# Step by step: choosing the share of Pb replaced by Ir for a wanted lattice parameter a in PbS (rock salt)

The task: find the share of Pb replaced by Ir at which PbS (rock salt) has a lattice parameter a of 5.9214 Å, give or take 0.0050 Å. Calculations with r2SCAN, run in the unnamed plane-wave code, will answer it. Keep in mind that runs can only be done at the following settings: 0, 3.7, 6.25 and 12.5 %.

Our first try is at 0 %, and it gives 5.9743 Å. At this point the search has one direction open: the first run used an end setting and its value was too high. So 3.7 % is next, and it gives 5.9426 Å. From the last two runs, a linear estimate puts the target at roughly 6.2 %. We take 6.25 %, the nearest available setting, and obtain 5.9203 Å. That is within the tolerance of the target, so the search is finished.

Below, each run from the steps above appears once, in the same order as in the text.

```
share replaced (%)	a (Å)
0	5.9743
3.7	5.9426
6.25	5.9203
```